At what biaxial strain in the (001) plane does W3Mo2N5 (Cm) get a volume per atom of 10.370 Å³, within 0.010 Å³? Calculations with PET-OMat-S in UPET answer that. Runs were only possible at -1, -0.5, 0, +0.5 and +1 %, so the answer is limited to those points.

A first run at 0 % yields 10.283 Å³. Given that stretching a crystal usually gives it more volume and that the result is too low, +0.5 % is next. That run returned 10.325 Å³. Drawing a straight line through the last two points puts the target near +1.04 %. At +1 %, the closest setting available, the result is 10.376 Å³. Close enough: the result is within tolerance, and three runs were needed in total.